For Ti3Ta3Al2C4 (P3m1), we look for the biaxial strain in the (10-10) plane that brings the volume per atom to 13.01 Å³, within 0.02 Å³. Each run uses PBE in GPAW. The runs are limited to -1, -0.5, 0, +0.5 and +1 %, and nothing in between.

The first run, at +1 %, gives 13.19 Å³. Right now we are too high. Here the physics helps: stretching a crystal usually gives it more volume. That points us to +0.5 %, which gives 13.10 Å³. If we draw a straight line through the last two points, it reaches the target near 0.00 %. We run the closest available setting, 0 %, and get 13.00 Å³. That is within the tolerance, so we stop here after three runs.